### Screening films that contain magnesium for a target work function

The task is to find, among 11 films that contain magnesium, one with a work function of 2.97 eV to within 0.10 eV. I run r2SCAN in the unnamed plane-wave code for one candidate after another.

Earlier calculations provide the mean nearest-neighbour distance for all candidates, as follows.

| candidate | crystal structure | film | mean nearest-neighbour distance (Å) |
|---|---|---|---|
| MgHgS2(110) | P4/mmm | 10.9 Å | 2.6229 |
| MgAl2Cu(001) | Cmcm | 14.1 Å | 2.5255 |
| Li2Mg(100) | Cmcm | 7.3 Å | 2.8129 |
| CaMg2(10-10) | P6_3/mmc | 5.4 Å | 3.1821 |
| MgCuO3(0001) | R-3 | 18.2 Å | 1.9088 |
| MgZnPd2(101) | – | 9 Å, Mg at the surface | 2.5978 |
| Mg2Pt(101) | I4/mcm | 18.9 Å | 2.6688 |
| MgTi(110) | CsCl type | 14.1 Å | 2.8392 |
| MgPd2Pt5(100) | I4/mmm | 9.7 Å | 2.7178 |
| MgZnO2(100) | Cmmm | 11.8 Å | 1.9118 |
| MgPb(11-20) | R-3m | 8.9 Å | 3.0539 |

Earlier results for films that contain magnesium show that those with a larger mean nearest-neighbour distance mostly have a smaller value of work function. I use this to choose the next candidate.

The search begins with MgZnPd2(101). Its work function is 4.16 eV. That is too high, so I take a crystal with a larger mean nearest-neighbour distance next: MgPb(11-20), whose mean nearest-neighbour distance is 3.0539 Å. It gives 3.75 eV. The result is above the target. Next is CaMg2(10-10), with a larger mean nearest-neighbour distance of 3.1821 Å, which gives 2.98 eV. This meets the target: CaMg2(10-10) has 2.98 eV, found in three runs.